Calculations with PBEsol in VASP are used to search 12 crystals with the cubic Laves structure that contain cobalt for a density of states near the Fermi level of 1.557 states/eV per atom, within 0.020 states/eV per atom. One candidate is calculated at a time.

Earlier calculations provide the volume per atom for each candidate. These values are given in the following table.

| candidate | volume per atom (Å³) |
|---|---|
| LuCo2 | 13.98 |
| Co2W | 11.60 |
| AlCo2 | 11.68 |
| ZrCo2 | 13.10 |
| TaCo2 | 12.19 |
| NbCo2 | 12.18 |
| SrCo2 | 16.36 |
| TiCo2 | 11.68 |
| GdCo2 | 14.42 |
| Co2Mo | 11.59 |
| ThCo2 | 15.01 |
| HfCo2 | 12.87 |

Previous results for crystals with the cubic Laves structure that contain cobalt suggest that a larger volume per atom is mostly accompanied by a lower density of states near the Fermi level. The next candidate is chosen on this basis.

1. For Co2W, the first candidate, the calculated density of states near the Fermi level is 1.610 states/eV per atom.
2. With the result too high, a candidate with a larger volume per atom is selected, namely NbCo2 at 12.18 Å³. It yields 1.552 states/eV per atom.

NbCo2 meets the target with 1.552 states/eV per atom, after two runs.